This search aimed to find the strain along [0001] under uniaxial stress that brings the volume per atom of AlN (wurtzite) to 10.70 Å³, within 0.01 Å³. All runs used PBE in VASP 6.6.1. Runs were only possible at -2, -1, 0, +1 and +2 %.

The first run, at -2 %, gave 10.51 Å³. Because stretching a crystal usually gives it more volume and the last result was too low, the next setting followed directly: 0 %. Its run gave 10.63 Å³. A straight line through the last two runs reached the target at about +1.2 %. The nearest available setting was +1 %, which gave 10.70 Å³. This was close enough to 10.70 Å³, which ended the search after three runs.